The goal is the biaxial strain in the (0001) plane that brings the in-plane stress of In4AsP3 (R3m) to 1.264 GPa, with a tolerance of 0.300 GPa. The runs use PBEsol in VASP 6.6.1. Only the settings -2, -1, +1 and +2 % are available for runs.

We start at -1 % and obtain -1.369 GPa. The value so far is too low. Since more stretching needs more tensile stress, the search moves to +2 %, which gives 2.469 GPa. A straight line through the last two runs reaches the target at about +1.1 %. The nearest available setting is +1 %, which gives 1.284 GPa. With the result inside the tolerance around the target of 1.264 GPa, the search finishes after three runs.